# In3AsP2 (I-4m2): mean nearest-neighbour distance controlled by biaxial strain in the (100) plane

For In3AsP2 (I-4m2), the biaxial strain in the (100) plane is sought at which the mean nearest-neighbour distance equals 2.5851 Å within 0.0020 Å. All runs use r2SCAN in the unnamed plane-wave code. Of all possible settings, only -1.6, -0.8, 0, +0.8 and +1.6 % are covered by calculations.

At 0 %, the starting point, the result is 2.5773 Å.

So far the result is too low, and stretching a crystal usually moves its atoms apart. The search therefore moves to +1.6 %, which gives 2.5906 Å.

The last two runs, joined by a straight line, point to roughly +0.94 %. +0.8 % is the closest setting available and yields 2.5839 Å.

With that, the result lies within the tolerance, and the search stops after three runs.